### Crystals that contain manganese screened by shear modulus

This search looked for a crystal among 16 crystals that contain manganese whose shear modulus came to 99 GPa within 3 GPa, calculating each candidate in turn with MACE-MPA-0 in MACE 0.3.16.

The volume per atom of each candidate was known from earlier calculations and is listed in the table below.

| candidate | volume per atom (Å³) |
|---|---|
| MnCdTe2 (P-4m2) | 34.82 |
| MnPdPt2 (P4mm) | 15.24 |
| Zr2Mn3Fe3N2 (P-4m2) | 11.70 |
| MnFe2Co (P-6m2) | 10.99 |
| MnZnCd2S4 (Cm) | 23.61 |
| MnFe2 (C2/m) | 10.66 |
| MnCuHg2 (P4/mmm) | 17.66 |
| NaLiMn2O4 (P2/m) | 10.69 |
| MnAlFeAu (F-43m) | 14.06 |
| Mn2FeCo (Pmm2) | 10.58 |
| MnFe4Co2 (Fmm2) | 11.56 |
| La2MnAlO6 (P4/mmm) | 11.66 |
| Mn6Fe3Si2Ge (P-3m1) | 11.46 |
| MnSnBi (Fmmm) | 22.33 |
| MnPt3O8 (C2/m) | 11.14 |
| MnCo4Pd2Pt (Pmmm) | 13.16 |

For crystals that contain manganese, earlier results showed that the shear modulus was mostly lower where the volume per atom was larger. The search made use of this.

Calculation began with MnFe2, whose shear modulus came out at 90 GPa.

The result fell short of the target, and Mn2FeCo, whose volume per atom was 10.58 Å³, was chosen for its smaller volume per atom. It gave 101 GPa.

With this result, the crystal that had been sought was found after two runs.